For SiC (wurtzite), I searched for the biaxial strain in the (10-10) plane that brings the effective hole mass to 0.669 mₑ ± 0.005 mₑ. All runs used PBE+D3 in VASP 6.6.1. Calculations can be carried out at -0.8, 0, +0.8 and +1.6 % and at no other setting.

At 0 %, the first result was 0.726 mₑ.

With the value too high and only one run done, I chose -0.8 % as a probe. It gave 0.746 mₑ.

From a straight line through the last two runs I expected the target near +2.28 %. The run at +1.6 %, the nearest setting, gave 0.657 mₑ.

Since 0 % and +1.6 % bracket the target, I tried +0.8 %, between them, and got 0.680 mₑ.

I found no setting that gives 0.669 mₑ within the tolerance. The settings +0.8 % and +1.6 % are adjacent, and their results lie on either side of the target without reaching it. Of the two, +0.8 % comes closest with 0.680 mₑ. Interpolating linearly, the target would be reached at about +1.18 %.